This search covers 15 crystals of space group Fm-3m. The target is a volume per atom of 42.8 Å³, within 1.0 Å³, calculated with PBEsol in VASP 6.6.1 for one candidate at a time. Each candidate's mean atomic mass is known beforehand and given in the table.

```
candidate	mean atomic mass (u)
GaSn3	106
NiSi3	36
Cs2SnI6	127
Sn3Se	109
NiGe3	69
MgBe3	13
HgPbBr6	111
ZrF6	29
NiSn3	104
AlFe3	49
Fe3Si	49
Ti3Al	43
CsK2AlF6	35
SrSiH6	15
InSb3	120
```

For crystals of space group Fm-3m, previous results indicate that the volume per atom is mostly larger where the mean atomic mass is higher. Candidates are chosen accordingly.

The first candidate is Ti3Al, whose volume per atom comes out as 16.1 Å³.

As the value is below the target, Cs2SnI6 is tried next, having a higher mean atomic mass (127 u). It yields 42.9 Å³.

The crystal therefore meets the requirement, and the search stops after two runs.